# A step-by-step search among crystals of space group I-42m for a target maximum zone-centre phonon frequency without LO shift

Our task is to find a crystal. It should have a maximum zone-centre phonon frequency without LO shift of 763 cm⁻¹, within 20 cm⁻¹. The candidates are 13 crystals of space group I-42m, and we calculate them one by one with MACE-MPA-0 in MACE.

Before starting, look at the mean atomic mass. The table gives it for all candidates.

| candidate | mean atomic mass (u) |
|---|---|
| SrZrAl2O6 | 32.88 |
| CrGa4Fe2WGe4 | 76.41 |
| LiHf2BiO6 | 66.89 |
| Ga4Sn3Pb | 105.28 |
| Cu2PS4 | 40.90 |
| YTlSn2O6 | 62.67 |
| Zn2AlAgTe4 | 97.00 |
| SrSn2PbO6 | 62.82 |
| KScTi2O6 | 27.58 |
| ZrTi2PbO6 | 49.02 |
| KGe2BiO6 | 48.93 |
| Zr2HfNbO8 | 48.49 |
| LuScAl2O6 | 36.99 |

Earlier results for crystals of space group I-42m show a trend. Those with a higher mean atomic mass mostly have a lower maximum zone-centre phonon frequency without LO shift. We use this to guide our choice.

First we calculate Zn2AlAgTe4. The result is 286 cm⁻¹. This falls short of the target. Next we look for a lower mean atomic mass. We take Zr2HfNbO8, whose mean atomic mass is 48.49 u. It yields 656 cm⁻¹. By a straight line through the last two points, the target lies near 34.46 u in mean atomic mass. SrZrAl2O6 (32.88 u) is nearest and gives 731 cm⁻¹. The target is higher than this. We move to a crystal with a lower mean atomic mass. That is KScTi2O6, at 27.58 u. The result is 774 cm⁻¹. So this crystal matches the target of 763 cm⁻¹. We can stop the search now.